The aim here is to find the biaxial strain in the (0001) plane at which GeSn2Te3 (P-3m1) has an in-plane stress of -1.5 GPa, give or take 0.1 GPa, using calculations with MS2 in VASP. The calculations can only be run at a fixed set of settings, however: -2, -1, +1 and +2 %.

A first calculation at +2 % comes out at 0.7 GPa. At this point the value is too high. It is well established that more stretching needs more tensile stress, so -1 % is the sensible next step. It gives -0.8 GPa.

On a straight line through the last two points, the target falls at about -2.4 %. The closest setting we can use is -2 %, and it yields -1.5 GPa. This falls within the tolerance of the target, and the search ends after three runs.